Target: a work function of 2.239 eV, within 0.100 eV, among 11 films that contain silicon. Calculations run one candidate at a time, with PBE in SIESTA.

From earlier calculations, mean nearest-neighbour distance for each candidate is as follows.

| candidate | crystal structure | film | mean nearest-neighbour distance (Å) |
|---|---|---|---|
| Ni3SiGe2(100) | – | 8 Å, Si at the surface | 2.349 |
| NiPtSiGe(100) | Pmn2_1 | 7.1 Å | 2.365 |
| PdPtSi2(100) | Pmn2_1 | 7.1 Å | 2.411 |
| TiSi2(001) | Cmcm | 5.3 Å | 2.505 |
| Ni4PtSi2Ge(100) | – | 9 Å, Pt at the surface | 2.353 |
| NiSi2(111) | fluorite | 12.6 Å | 2.347 |
| CaSi(001) | Cmcm | 3.9 Å | 2.696 |
| Na6SiTe(11-20) | P-6m2 | 13.3 Å | 3.013 |
| SnGeSiC(11-20) | R3m | 5.6 Å | 2.086 |
| Si2GeSnC2(010) | Cm | 5.2 Å | 2.012 |
| BaY2Si3(100) | – | 8 Å, Y at the surface | 2.794 |

In films that contain silicon, mean nearest-neighbour distance is a useful guide, since earlier results mostly pair a larger mean nearest-neighbour distance with a smaller work function.

The first candidate is Ni3SiGe2(100). Its work function comes out as 4.635 eV.

The value lies above the target. A larger mean nearest-neighbour distance is called for, and BaY2Si3(100), at 2.794 Å, gives 3.344 eV.

That is too high, so the next candidate should have a larger mean nearest-neighbour distance: Na6SiTe(11-20), with 3.013 Å, which gives 2.225 eV.

This is the crystal sought, and the search ends.